## Search among crystals of four elements for a target density

Among 11 crystals of four elements, one with a density of 5.2 g/cm³, within 0.1 g/cm³, is sought. The density is calculated for one candidate after another with r2SCAN in the unnamed plane-wave code. Values of the mean atomic mass are known for all candidates and are summarised below.

| candidate | structure | mean atomic mass (u) |
|---|---|---|
| Ta4GaTe4Se4 | F-43m | 124.60 |
| BaSc2ZrO6 | R32 | 41.45 |
| CaMgBiF | P4/nmm | 73.09 |
| AlGa2InSb4 | Amm2 | 96.04 |
| LaSc2BiO6 | P-3m1 | 53.38 |
| K2NbRuO6 | Fm-3m | 36.82 |
| HfTaVN3 | P-6 | 75.40 |
| Cs2CuAuO2 | C2/m | 93.06 |
| Ba3Nb2ZnO9 | P-3m1 | 53.81 |
| ZrTi2VN2 | Amm2 | 44.32 |
| Ti3MoSi2C6 | C2 | 30.65 |

Among crystals of four elements, a higher density is mostly seen where the mean atomic mass is higher, according to earlier results. This guides the selection.

As the first candidate, Ba3Nb2ZnO9 is calculated, and its density comes out as 6.5 g/cm³.

Since the target has been exceeded, K2NbRuO6 is chosen for its lower mean atomic mass of 36.82 u, and it gives 5.0 g/cm³.

A straight line through the last two results places the target at a mean atomic mass of about 39.09 u. Of the remaining candidates, BaSc2ZrO6 comes nearest (41.45 u) and gives 5.2 g/cm³.

This crystal matches the target of 5.2 g/cm³, and the search is stopped.